Using PBEsol in VASP, we searched for the biaxial strain in the (11-20) plane at which the density of Ga7Sb3P4 (R3m) equalled 4.82 g/cm³ within 0.01 g/cm³. Calculations were limited to the settings -1.5, -0.75, 0, +0.75 and +1.5 %.

The first run, at 0 %, gave 4.92 g/cm³. Given a value that was too high, and given that stretching a crystal usually lowers its density, the search moved to +1.5 %. The calculation returned 4.82 g/cm³. With the result inside the tolerance around the target of 4.82 g/cm³, the search finished after two runs.